# Biaxial strain in the (010) plane as a means of setting the mean nearest-neighbour distance of TiO2 (P2_1/c)

The aim is to find, by calculation with PET-OMat-S in UPET, the biaxial strain in the (010) plane for which the mean nearest-neighbour distance of TiO2 (P2_1/c) equals 1.9254 Å within 0.0009 Å. Calculations are available at -1.5, -1, -0.5 and 0 % and at no other settings.

We begin at 0 %, where the calculation yields 1.9140 Å. Since the first run sat at a limit of the range and undershot, the remaining candidates all lie on one side. Of these, −1 % comes next, with a result of 1.9252 Å. Here the result agrees with the target of 1.9254 Å to within the tolerance, and the search closes after two runs.